Search among crystals that contain titanium for a specified mean nearest-neighbour distance

Target: a mean nearest-neighbour distance of 2.74 Å, within 0.03 Å, among 11 crystals that contain titanium. Each candidate is calculated in turn with TPSS in VASP.

The mean atomic mass of every candidate is already known and is listed below.

| candidate | structure | mean atomic mass (u) |
|---|---|---|
| Hf2TiPb3O9 | Pm | 78.0 |
| TiV2 | cubic Laves | 49.9 |
| TiIr3 | Cu3Au type | 156.1 |
| Ti3RuOs2 | P-3m1 | 104.2 |
| Sr2HfTiO6 | P4/mmm | 49.8 |
| Sr2TiIrO6 | P4/mmm | 51.1 |
| TiSiC2 | P3m1 | 25.0 |
| CeTi | R-3m | 94.0 |
| TiPt | CsCl type | 121.5 |
| ZrTi3O8 | Immm | 30.2 |
| TiH | P4_2/mmc | 24.4 |

Among crystals that contain titanium, a higher mean atomic mass has mostly gone with a larger mean nearest-neighbour distance in earlier results, and the search uses this as a guide. First up is TiH, at 1.86 Å. Next, TiPt, picked for its higher mean atomic mass of 121.5 u because the last value was too low. It returns 2.74 Å. That matches the target of 2.74 Å, and the search ends after two runs.